Here we search for a maximum zone-centre phonon frequency without LO shift of 241.3 cm⁻¹, within 7.0 cm⁻¹, among 14 crystals of space group F-43m. Candidates are calculated one at a time with LDA in GPAW.

Each candidate comes with a known mean atomic mass, shown in this table.

| candidate | mean atomic mass (u) |
|---|---|
| LiZnPtSn | 97 |
| LiMgRhSn | 63 |
| TaRuW2 | 162 |
| TaNbW2 | 160 |
| NbMnAlCo | 58 |
| Li2AlAg | 37 |
| Cd2AgSn | 113 |
| TiTaRuW | 128 |
| MgCuPdSn | 78 |
| TaMnAlCo | 80 |
| LiAgPtSn | 107 |
| Li2InCd | 60 |
| MgAgPdSn | 89 |
| TaNbRuW | 140 |

Earlier results tell us something useful here: among crystals of space group F-43m, the maximum zone-centre phonon frequency without LO shift is mostly lower when the mean atomic mass is higher. The choice of candidates follows this trend.

The first candidate is NbMnAlCo, and its maximum zone-centre phonon frequency without LO shift comes out as 341.8 cm⁻¹.

Since we are above the target, we move to a higher mean atomic mass and try LiAgPtSn, with a mean atomic mass of 107 u. This gives 335.7 cm⁻¹.

The result is above the target. We therefore pick a crystal with a higher mean atomic mass, TaNbW2 (160 u), and get 239.3 cm⁻¹.

This is within the tolerance, so this crystal is the one we were looking for.